Among 14 crystals that contain selenium, we look for a band gap of 1.076 eV within 0.040 eV. Candidates are run one after another, with GLLB-SC in GPAW 26.7.0. The relaxed structures come from r2SCAN+rVV10. Each candidate's mean atomic mass is given here:

| candidate | mean atomic mass (u) |
|---|---|
| Pb2SeS (P4mm) | 131 |
| Mo2TeSe2S (P3m1) | 85 |
| Mo4Te5Se2S (Cm) | 101 |
| Sn4Te2SeS (Pm) | 105 |
| GeSnSeS (Pm) | 76 |
| Ge2SeS (Pm) | 64 |
| Sn4Se3S (Pm) | 93 |
| Mo4Te5SeS2 (Cm) | 97 |
| Ge4Se3S (Pm) | 70 |
| Ge3PbSe4 (Pm) | 93 |
| SnPbSeS (Amm2) | 109 |
| W2TeSe3 (P3m1) | 122 |
| Ge2SeS (P2_1/c) | 64 |
| Bi3SbTe5Se (Cm) | 147 |

Earlier results for crystals that contain selenium show that a higher mean atomic mass mostly goes with a smaller band gap. This guides the choice. We start with Mo2TeSe2S, which gives 0.758 eV. The value is below the target. We move to a lower mean atomic mass and try Ge2SeS (Pm) (64 u), which gives 1.703 eV. A line through the last two points suggests a mean atomic mass of roughly 78 u. Among those left, GeSnSeS is closest at 76 u and gives 1.133 eV. Summary: no hit. Expected mean atomic mass: between 76 u and 85 u, based on the results and the search rule. Untried candidates in that range: none. Closest result: GeSnSeS, with 1.133 eV.